Which of 8 crystals that contain gallium has a bulk modulus of 156 GPa, within 4 GPa? We calculate the bulk modulus one candidate at a time with MACE-MPA-0 in MACE 0.3.16.

Here is the formation energy of each candidate, taken from earlier calculations.

| candidate | formation energy (eV/atom) |
|---|---|
| ScAl6Ga4InN12 (P1) | −1.02 |
| GaSn11 (Cm) | 0.03 |
| Ga2In2SbP3 (Cmm2) | −0.23 |
| GaBP2 (P3m1) | −0.12 |
| Ga2Pd5Pt (I4/mmm) | −0.46 |
| LuGaIn2O6 (P-6m2) | −2.25 |
| GaInO3 (R3m) | −1.46 |
| Ga3SbAsP (Imm2) | −0.28 |

Among crystals that contain gallium, formation energy and bulk modulus mostly move in opposite directions: a higher formation energy tends to mean a lower bulk modulus. This guides our choice. We start with Ga3SbAsP, which gives 60 GPa. Below target. GaInO3 has a lower formation energy, −1.46 eV/atom, and gives 158 GPa. The result meets the target of 156 GPa, so this is our crystal.